## Matching a wanted mean nearest-neighbour distance among crystals that contain tin

Using r2SCAN in GPAW 26.7.0, we calculate the mean nearest-neighbour distance of 11 crystals that contain tin one by one until one reaches 2.379 Å within 0.020 Å.

The mean atomic mass of each candidate is already known:

\begin{tabular}{lrr}
\hline
candidate & structure & mean atomic mass (u) \\
\hline
SnC & rock salt & 65.36 \\
Ti2SnC & P6\_3/mmc & 56.61 \\
Si5Sn2Pb & Cmm2 & 73.13 \\
Sr2RuSnO6 & I4/m & 49.10 \\
Si4GeSn3 & P3m1 & 67.64 \\
BaSrSn2S6 & Imm2 & 65.47 \\
InSn & P3m1 & 116.76 \\
SnPb3S4 & Cmmm & 108.57 \\
Li2MgSnS4 & Pc & 35.64 \\
CoCuSn2 & P-3m1 & 89.97 \\
LiPdSn2 & Heusler & 87.69 \\
\hline
\end{tabular}

Among crystals that contain tin, a higher mean atomic mass has mostly gone with a larger mean nearest-neighbour distance in earlier results, and the choice follows this.

We start with SnPb3S4. Its mean nearest-neighbour distance comes out as 2.949 Å. Since the value is too high, we pick BaSrSn2S6, whose mean atomic mass is lower at 65.47 u. The result is 2.654 Å. This is too high, so next is a crystal with a lower mean atomic mass: Sr2RuSnO6, with 49.10 u. It gives 2.113 Å. A straight line through the last two results puts the target at a mean atomic mass of about 57.15 u. Of the remaining candidates, Ti2SnC comes nearest (56.61 u) and gives 2.343 Å. A straight line through the last two results meets the target at a mean atomic mass of about 57.79 u, so we calculate SnC, the nearest remaining at 65.36 u, and get 2.374 Å. With the target, 2.379 Å, met, this is the crystal sought. The search ends after five runs.